Target: a mean nearest-neighbour distance of 1.967 Å for GaN (wurtzite), within 0.001 Å. Setting: biaxial strain in the (0001) plane. Method: PET-OMat-S+D3(BJ) in UPET 0.3.1. Calculations are available only at -1.6, -0.8, 0, +0.8 and +1.6 %.

At -0.8 %, the result is 1.944 Å. So far the value is too low. The next setting is 0 %, chosen because stretching a crystal usually moves its atoms apart. It gives 1.954 Å. A linear estimate from the last two runs gives about +1.04 %. We run at +0.8 %, the closest setting, and obtain 1.964 Å. The last step went the right way but not far enough. The next run, at +1.6 %, gives 1.967 Å. It matches the target of 1.967 Å within the tolerance. No further runs are needed.